**Finding the share of Ti replaced by Ge that gives TiO2 (P6_222) its desired mean nearest-neighbour distance**

At which share of Ti replaced by Ge does the mean nearest-neighbour distance of TiO2 (P6_222) reach 1.746 Å, within 0.004 Å? Calculations with PBEsol in VASP 6.6.1 are used to answer this question. Within this study, a crystal can be computed at 0, 33.3, 66.7 and 100 % only.

A first calculation at 100 % yields 1.736 Å. With the extreme setting of the first run giving too low a result, every remaining candidate lay on a single side of it. Of these, 66.7 % was tried next, and the calculation returned 1.747 Å. With this result inside the tolerance, the search is complete after two runs. For exactly 1.746 Å, interpolation between the runs gives a setting of about 69.7 %.